Goal: the biaxial strain in the (001) plane at which the band gap of SiC (zinc blende) reaches 0.934 eV, within 0.020 eV. Calculations with LDA in Elk answer this. The structures used here had been relaxed with PBEsol. At present, runs can be done only at -3.6, -2.4, -1.2 and 0 %.

The first result, at -1.2 %, is 1.192 eV. The value is too high. With one run the direction is unknown, so we try -2.4 %, which gives 1.068 eV.

The last two runs, joined by a straight line, point to about -3.7 %. The nearest setting available is -3.6 %, which gives 0.936 eV. This is close enough to the target, and the search ends after three runs.